# Sn4Pb2Se5S (Cm): the strain along [001] under uniaxial stress required for a given volume per atom

What strain along [001] under uniaxial stress brings the volume per atom of Sn4Pb2Se5S (Cm) to 28.093 Å³, within 0.006 Å³? This was settled by calculations with MACE-MPA-0, using MACE. The answer has to be looked for among -1.5, -1, -0.5 and 0 %, since runs are possible at these settings only.

A value of 27.968 Å³ was obtained from the first run, at -1.5 %.

Because the result so far was too low and stretching a crystal usually gives it more volume, -0.5 % was chosen next. It gave 28.051 Å³.

A linear estimate from the last two runs puts the target at about +0.01 %, so the nearest setting available, 0 %, was used next. It gave 28.093 Å³.

This agrees with the target of 28.093 Å³ within the tolerance. In total, three runs were made.

A complete list of the runs is given below, in chronological order.

| strain (%) | volume per atom (Å³) |
|---|---|
| -1.5 | 27.968 |
| -0.5 | 28.051 |
| 0 | 28.093 |